### Finding a crystal of the required density among crystals of two elements

The question is which of 12 crystals of two elements has a density of 7.41 g/cm³, to within 0.20 g/cm³. The density is calculated for one candidate at a time with vdW-DF-C09 in SIESTA 5.4.2. Known values of mean atomic mass for all candidates:

```
candidate,mean atomic mass (u)
TaAl3 (I4/mmm),65.47
InAg3 (Cu3Au type),109.61
Sn3C (P3m1),92.04
HgS (P6_3mc),116.33
GaSb (R-3m),95.74
ScP (rock salt),37.97
CdAu3 (Cu3Au type),175.83
Ga2O3 (P3_121),37.49
TiTa (WC type),114.41
TaS2 (R-3m),81.69
CaNi2 (cubic Laves),52.49
YGa2 (P6/mmm),76.12
```

The choice is steered by earlier results for crystals of two elements, in which mean atomic mass and density mostly rise together, a higher mean atomic mass going with a higher density. The calculation for GaSb, the first candidate, gives 5.37 g/cm³. The value falls short, so we pick HgS, with a higher mean atomic mass of 116.33 u. Result: 7.47 g/cm³. That matches the target of 7.41 g/cm³. Search closed after two runs.